**Selecting from chromium-doped crystals by maximum gap near the Fermi level**

The task: find one of 11 chromium-doped crystals whose maximum gap near the Fermi level is 0.69 eV, within 0.07 eV. We calculate candidates one by one with r2SCAN+rVV10 in the unnamed code. We already know the distance to the site's neighbours of every candidate from earlier calculations. Here they are.

| candidate | crystal structure | defect | mean distance to neighbours (Å) |
|---|---|---|---|
| WMo3Te7Se | P3m1 | Cr-doped, cell of 48 atoms | 2.641 |
| ZnTe | zinc blende | Cr-doped, cell of 32 atoms | 2.688 |
| WTe2 | P6_3/mmc | Cr-doped, cell of 24 atoms | 2.649 |
| InSe | R3m | Cr-doped, cell of 28 atoms | 2.848 |
| CuInS2 | I-42d | Cr-doped, cell of 40 atoms | 2.424 |
| ZnS | P6_3mc | Cr-doped, cell of 32 atoms | 2.371 |
| MgO | rock salt | Cr-doped, cell of 54 atoms | 2.146 |
| SiC | P6_3mc | Cr-doped, cell of 48 atoms | 1.945 |
| Sb2Te3 | R-3m | Cr-doped, cell of 35 atoms | 2.811 |
| Cs2SnCl6 | Fm-3m | Cr-doped, cell of 36 atoms | 2.304 |
| InGaZnO4 | R3m | Cr-doped, cell of 28 atoms | 2.040 |

Among chromium-doped crystals, a larger distance to the site's neighbours mostly goes with a smaller maximum gap near the Fermi level, as earlier results show. This guides our next pick.

Cr-doped MgO goes first. It gives 1.99 eV.

Too high. Cr-doped WTe2 has a larger distance to the site's neighbours, 2.649 Å. Its result is 0.69 eV.

So this crystal is the one we want. The search ends.